In this part we want to find the isotropic strain at which the volume per atom of Pt (fcc) reaches 14.8 Å³, within 0.1 Å³. To answer this we ran calculations with PBEsol in the unnamed plane-wave code. Only the settings -3, -2.5, -2, -1.5, -1, -0.5, 0, +0.5, +1, +1.5, +2, +2.5 and +3 % were possible for the runs.

The run at -1 % comes out at 14.6 Å³. So far the value is too low. We know that a stretched lattice has more volume per atom, so the next step was 0 %, which gave 15.1 Å³. From a straight line through the last two runs we expect the target at about -0.60 %. The nearest setting is -0.5 %, giving 14.8 Å³. This meets the target of 14.8 Å³ within the tolerance, which ends the search.

Here are all of the runs from this section, listed in the order they were carried out.

```
strain (%)  volume per atom (Å³)
-1                          14.6
0                           15.1
-0.5                        14.8
```